At which biaxial strain in the (0001) plane does RbBrO3 (R3m) have a minimum direct gap of 5.223 eV, within 0.006 eV? To be answered by HSE06@PBE calculations in GPAW 26.7.0. Relaxation was done separately, with r2SCAN. Runs are available only at -1, -0.5, 0, +0.5 and +1 %.

Initial setting +1 %, result 5.318 eV.

Result of the first run is above the target. That run already sat at the limit of the range, so the search can only move one way. +0.5 % gives 5.286 eV.

From a linear fit to the last two runs, target near -0.48 %. Closest setting -0.5 % gives 5.224 eV.

This is within the tolerance around the target of 5.223 eV, so the search ends here after three runs.